For BaSrTiSnO6 (Pmmm), the pressure is sought at which the mean nearest-neighbour distance comes to 2.131 Å (within 0.002 Å). Calculations with PET-OMat-S+D3(BJ) in UPET were used for this. Calculations can be carried out at 0, 2.5, 5 and 7.5 GPa only.

The first run, at 0 GPa, gives 2.161 Å. The value so far is too high. Since pressure usually brings the atoms closer together, the next run uses 5 GPa, which gives 2.140 Å. A straight line through the last two runs reaches the target at about 7.1 GPa. The nearest available setting is 7.5 GPa, which gives 2.131 Å. That lies within the tolerance, and no further runs were needed.